A wanted volume per atom for Al2SbAs (R3m): finding the right share of As replaced by P

At which share of As replaced by P does the volume per atom of Al2SbAs (R3m) come to 25.2 Å³, within 0.1 Å³? This is found out here by a series of calculations with r2SCAN, carried out in the unnamed plane-wave code. Calculations can be run only at the following settings: 0, 33.3, 66.7 and 100 %.

The search is started at 33.3 %, where 25.6 Å³ is obtained.

Here the result lies too high. To find out which way to go, a second run is needed, and it is made at 0 %. A value of 26.1 Å³ is obtained.

A straight line through the last two runs reaches the target at about 60 %. The nearest setting available is 66.7 %, where 25.2 Å³ is obtained.

The result is close enough to the target, 25.2 Å³, and no further runs are needed. In total, three runs were made.